We look for the biaxial strain in the (001) plane that gives SrTi2PbO6 (P4/mmm) a volume per atom of 12.730 Å³, to within 0.020 Å³, using PBE in VASP. The setup allows runs at 0, +0.75, +1.5 and +2.25 % and at no other settings.

We begin with 0 %, which yields 12.373 Å³.

The current value is too low. Because stretching a crystal usually gives it more volume, the search continues with +0.75 % and gets 12.493 Å³.

The linear estimate from the last two runs points to +2.23 %. We run at +2.25 %, the closest setting we have, and get 12.741 Å³.

This meets the target of 12.730 Å³, so no further runs are needed.